**Screening crystals of three elements by band gap**

There are 10 crystals of three elements to choose from. We want one whose band gap is 1.107 eV, within 0.200 eV, and we calculate one candidate at a time with HSE06@PBE in GPAW 26.7.0. A different method, PBEsol, was used to relax the structures first.

We start from what is known. The following table lists the mean atomic mass of each candidate.

```json
[
  {"candidate": "MgZnSe2 (R-3m)", "mean atomic mass (u)": 61.9},
  {"candidate": "InAsO4 (I4_1/a)", "mean atomic mass (u)": 42.3},
  {"candidate": "Zn5CdO6 (P3m1)", "mean atomic mass (u)": 44.6},
  {"candidate": "CsAlO2 (Fd-3m)", "mean atomic mass (u)": 48.0},
  {"candidate": "Zn3BeS4 (P3m1)", "mean atomic mass (u)": 41.7},
  {"candidate": "CsAs4F13 (I-4)", "mean atomic mass (u)": 37.8},
  {"candidate": "Na3NbS4 (P-43m)", "mean atomic mass (u)": 36.3},
  {"candidate": "Al4As3P (P-43m)", "mean atomic mass (u)": 45.5},
  {"candidate": "ZrHfO4 (Pca2_1)", "mean atomic mass (u)": 55.6},
  {"candidate": "ZrHfS4 (I-4m2)", "mean atomic mass (u)": 66.3}
]
```

We can make use of earlier results for crystals of three elements. In those, the mean atomic mass and the band gap mostly move in opposite directions, so a higher mean atomic mass points to a smaller band gap.

The first candidate is ZrHfO4, which gives 6.062 eV.

The value is above the target. We therefore choose ZrHfS4, which has a higher mean atomic mass of 66.3 u, and obtain 1.295 eV.

This is within the tolerance of the target, so this crystal is the one we were looking for.